## Which biaxial strain in the (010) plane gives TiVP2 (Imm2) the wanted mean nearest-neighbour distance

At which biaxial strain in the (010) plane does the mean nearest-neighbour distance of TiVP2 (Imm2) reach 2.437 Å, within 0.001 Å? We answer this with PBE calculations in GPAW. Only the settings 0, +0.8, +1.6 and +2.4 % can be computed, and the search is restricted to them.

The first run, at +2.4 %, gives 2.451 Å.
Setting +1.6 % is tried next and gives 2.444 Å. The choice follows from the last result being too high, since stretching a crystal usually moves its atoms apart.
A straight line through the last two runs reaches the target at about +0.80 %. The nearest available setting is +0.8 %, which gives 2.437 Å.
The result is close enough to 2.437 Å, and no further runs are needed.